# Search among crystals that contain yttrium for a given elastic constant C33

This memo covers a search through 11 crystals that contain yttrium for an elastic constant C33 of 391 GPa, with a tolerance of 10 GPa. I run PET-OMat-S+D3(BJ) calculations in UPET on one candidate at a time.

The candidates and their formation energies, taken from earlier calculations, are listed below.

| candidate | structure | formation energy (eV/atom) |
|---|---|---|
| Y2In3N5 | R-3m | -0.716 |
| YSc4Al2N7 | R3m | -1.799 |
| YScN2 | P-4m2 | -1.666 |
| YInN2 | P-4m2 | -0.806 |
| YScIn2N4 | R3m | -0.937 |
| YScGa2N4 | I-4 | -1.062 |
| YScIn2N4 | P4mm | -0.924 |
| YAgTeSe | R3m | -1.021 |
| Y2Sc3N5 | R-3m | -2.006 |
| Y2Sc3In2N7 | R3m | -1.395 |
| YSc2N3 | P-3m1 | -2.023 |

Earlier results for crystals that contain yttrium show that those with a higher formation energy mostly have a lower elastic constant C33. This relation guides the choice among the candidates.

The first calculation, for Y2Sc3In2N7, gives an elastic constant C33 of 336 GPa. The value lies below the target, which points to a lower formation energy. The next candidate is YScN2, with -1.666 eV/atom, and it yields 141 GPa. The result for YScN2 moved away from the target, against the rule of thumb, so formation energy is not the only factor. I continue the search. Since the result is below the target, I picked a crystal with a lower formation energy: YSc2N3, at -2.023 eV/atom. It gives 387 GPa. That is within tolerance of the target, so this is the crystal the search was for.